# Search over the biaxial strain in the (001) plane for a target mean nearest-neighbour distance of Nb8C3N5 (Pmmm)

For Nb8C3N5 (Pmmm), the biaxial strain in the (001) plane was varied to bring the mean nearest-neighbour distance to 2.202 Å, within 0.001 Å. Each run was a PET-MAD-S 1.6 calculation in UPET. Calculations could be done only for the settings 0, +0.5, +1 and +1.5 %, and no values between or beyond these were available.

The first run, at +1.5 %, gave 2.207 Å. At this point the value was too high. From physics, stretching a crystal usually moves its atoms apart. Following this, +1 % was run next and gave 2.204 Å. The last two runs, joined by a straight line, pointed to about +0.67 %. Since the nearest available setting was +0.5 %, the run was made there. It gave 2.198 Å. The search ended without a suitable setting. The target of 2.202 Å lay between the results for +0.5 % and +1 %, which are neighbouring settings, but neither result was within the tolerance. The closer one was +1 %, with 2.204 Å, and a straight line between the two results reached the target at about +0.83 %.

All the runs described above are listed in the table below, in the order in which they were carried out.

```
strain (%),mean nearest-neighbour distance (Å)
1.5,2.207
1,2.204
0.5,2.198
```